**Identifying a crystal with the target minimum direct gap among crystals that contain zinc**

The aim is to find, among 15 crystals that contain zinc, a crystal whose minimum direct gap is within 0.10 eV of 1.22 eV. Each candidate is calculated in turn with r2SCAN in VASP 6.6.1. Prior to these calculations, the structures were relaxed with PBE.

The known mean atomic mass of the candidates is as follows:

<table>
<tr><th>candidate</th><th>structure</th><th>mean atomic mass (u)</th></tr>
<tr><td>CaZnPI</td><td>R3m</td><td>65.8</td></tr>
<tr><td>ZnF2</td><td>rutile</td><td>34.5</td></tr>
<tr><td>Zn2SeS</td><td>P3m1</td><td>60.4</td></tr>
<tr><td>ZnPbTeSe</td><td>R3m</td><td>119.8</td></tr>
<tr><td>MgZnGa4O8</td><td>F-43m</td><td>35.5</td></tr>
<tr><td>Zn5Hg3S8</td><td>P3m1</td><td>74.1</td></tr>
<tr><td>MgZn6CdS8</td><td>P-42m</td><td>49.1</td></tr>
<tr><td>ZnS</td><td>P6_3mc</td><td>48.7</td></tr>
<tr><td>ZnCdO2</td><td>R3m</td><td>52.4</td></tr>
<tr><td>ZnPbS2</td><td>R3m</td><td>84.2</td></tr>
<tr><td>MgZnO2</td><td>R3m</td><td>30.4</td></tr>
<tr><td>Mg3ZnO4</td><td>Pm-3m</td><td>25.3</td></tr>
<tr><td>ZnS</td><td>zinc blende</td><td>48.7</td></tr>
<tr><td>ZnCd2S3</td><td>I-4m2</td><td>64.4</td></tr>
<tr><td>ZnO</td><td>P4_2/mnm</td><td>40.7</td></tr>
</table>

Earlier results for crystals that contain zinc show that those with a higher mean atomic mass mostly have a smaller minimum direct gap, which guides the choice. The first candidate, ZnS (P6_3mc), gives 2.61 eV. Too high. The next candidate has a higher mean atomic mass: ZnPbS2, at 84.2 u, gives 1.42 eV. A higher mean atomic mass should lower the result, so ZnPbTeSe (119.8 u) is calculated next, giving 1.29 eV. It is thus the crystal sought, identified after three runs.